Looking for the share of Ni replaced by Cu that puts the density of In2NiAgAu (P3m1) at 10.35 g/cm³ to within 0.01 g/cm³, using r2SCAN calculations in VASP 6.6.1. The available settings are limited to 0, 33.3, 66.7 and 100 %, and the answer must be sought among these.

First run at 100 %: 10.16 g/cm³. First run was at the edge of the available settings, and the value fell short. That leaves only settings on one side to try. Running 66.7 % next: 10.20 g/cm³. That moved toward the target but fell short, so a run further on at 33.3 % gives 10.27 g/cm³. Still not there, though the direction is right. At 0 % we get 10.35 g/cm³. That matches 10.35 g/cm³ within the tolerance. Search finished.